The biaxial strain in the (0001) plane is varied until the calculated Poisson's ratio of SiGe (P-3m1) comes within 0.002 of 0.207. All runs use PBEsol in Quantum ESPRESSO. Runs are restricted to the settings 0, +1, +2 and +3 %.

Starting at 0 %, the calculation gives 0.233. At the limit of the range the value obtained was higher than required. The search therefore moves inward to +2 %, for which the calculation gives 0.206. This result lies within the tolerance, and the search ended.